The aim was a volume per atom of 29.49 Å³ for NbTe4 (P4/mcc), with a tolerance of 0.07 Å³, reached by varying the biaxial strain in the (100) plane. All runs were done in VASP 6.6.1 at the r2SCAN level. Runs were available for -1.5, -0.75, 0, +0.75 and +1.5 %, and only for these.

A first run was made at +1.5 %. It gave 30.97 Å³.

The value so far was too high. Because stretching a crystal usually gives it more volume, the next run used 0 %, which gave 30.22 Å³.

The straight line through the last two points crossed the target at about -1.46 %. At -1.5 %, the nearest setting, the result was 29.53 Å³.

Since this met the target within the tolerance, the search was complete after three runs.

The table below lists each run described above, in chronological order.

```
strain (%)  volume per atom (Å³)
1.5                        30.97
0                          30.22
-1.5                       29.53
```